### Finding the strain along [100] under uniaxial stress that gives SrCaZn5Ni5 (Cmm2) a target density

Our aim is a density of 6.42 g/cm³ for SrCaZn5Ni5 (Cmm2), within 0.01 g/cm³. The setting to vary is the strain along [100] under uniaxial stress, and each run is a MACE-MPA-0 calculation in MACE. Runs can be done at -3, -1.5, 0, +1.5 and +3 %, but not at any setting in between or beyond.

We start at -3 % and get 6.57 g/cm³. Physics helps here: stretching a crystal usually lowers its density. As the current value is too high, we move to 0 %. The result is 6.47 g/cm³. Drawing a straight line through the last two points puts the target near +1.5 %, so we run at +1.5 %, the closest setting available, and get 6.42 g/cm³. That falls close enough to 6.42 g/cm³, and the search is done.